## Adjustment of biaxial strain in the (0001) plane to meet a strain normal to the plane specification for WMoC2 (P6_3/mmc)

To find the biaxial strain in the (0001) plane that brings the strain normal to the plane of WMoC2 (P6_3/mmc) to -0.8 % (within 0.1 %), a series of PET-OMat-S calculations was run in UPET. Runs are available only at -1.5, -0.75, +0.75 and +1.5 %.

A first calculation at -1.5 % returns 0.7 %. The value so far is too high. Since a crystal that is stretched in a plane usually gets thinner across it, the next run moves to +0.75 %, which gives -0.4 %. The next setting comes from a straight line through the last two runs, which hits the target at roughly +1.57 %. Nearest available is +1.5 %, with -0.7 %. That is within tolerance of the target, so the search stops here.